Among 12 films with (10-10) faces, a crystal with a maximum atomic spin moment of 1.873 μB, within 0.100 μB, was sought. Candidates were calculated one after another with PBEsol in GPAW 26.7.0. The table below lists the density of states near the Fermi level of the candidates, as obtained in earlier calculations.

```
candidate         crystal structure                    film  DOS within 0.2 eV of the Fermi level (states/eV per atom)
CrPtSb2(10-10)                P-3m1                   7.1 Å                                                       0.48
Fe5Ge3Pb2(10-10)                  –  7 Å, Pb at the surface                                                       0.92
FeNi(10-10)                    R-3m                   3.6 Å                                                       1.19
MnBi(10-10)               NiAs type                   7.3 Å                                                       0.53
Be2Fe(10-10)               P6_3/mmc                  10.8 Å                                                       0.45
CrPdSb2(10-10)                P-3m1                  10.6 Å                                                       0.56
NiPd(10-10)                       –  9 Å, Ni at the surface                                                       1.77
CoAg(10-10)                    R-3m                   3.9 Å                                                       1.61
CoSn(10-10)                  P6/mmm                  10.5 Å                                                       0.86
Co2Cu(10-10)                  P-3m1                   6.4 Å                                                       1.07
MnPdGe(10-10)                 P-62m                  16.3 Å                                                       0.42
Mn3FeTe4(10-10)               P-3m1                   3.5 Å                                                       0.80
```

In selecting candidates, I relied on the trend found earlier for films with (10-10) faces: those with a higher density of states near the Fermi level mostly showed a smaller maximum atomic spin moment.

Starting with Be2Fe(10-10), the maximum atomic spin moment was found to be 2.190 μB.

To bring the value down, the search moved to a higher density of states near the Fermi level: CrPdSb2(10-10), with 0.56 states/eV per atom, gave 2.875 μB.

Contrary to the rule of thumb, CrPdSb2(10-10) moved the result away from the target. The density of states near the Fermi level evidently did not decide the outcome on its own, and the search went on. To bring the value down, the search moved to a higher density of states near the Fermi level: Co2Cu(10-10), with 1.07 states/eV per atom, gave 1.808 μB.

The search therefore ended with this crystal, which came within the tolerance of the target.